This section finds the pressure that gives GaBP2 (P3m1) a mean nearest-neighbour distance of 2.0502 Å, within 0.0010 Å. All runs used r2SCAN+rVV10 as implemented in VASP. Only 0, 1.5, 3 and 6 GPa are available as settings for the runs.

The first run, at 3 GPa, gives 2.0634 Å. The current result is too high. Because pressure usually brings the atoms closer together, the search moved to 6 GPa, which gave 2.0498 Å. This lies within the tolerance, which ends the search after two runs.